The task was to find the strain along [100] under uniaxial stress that brought the volume per atom of CoCu3 (Cmmm) to 11.11 Å³, within 0.01 Å³. Calculations were done with PBEsol in VASP. The search was limited to the settings for which runs were possible, namely 0, +1, +2 and +3 %.

At 0 %, the first result was 11.07 Å³. The result so far was too low. It is known that stretching a crystal usually gives it more volume, so +1 % was chosen next and gave 11.11 Å³. That result lay close enough to the target of 11.11 Å³, so no further runs were made.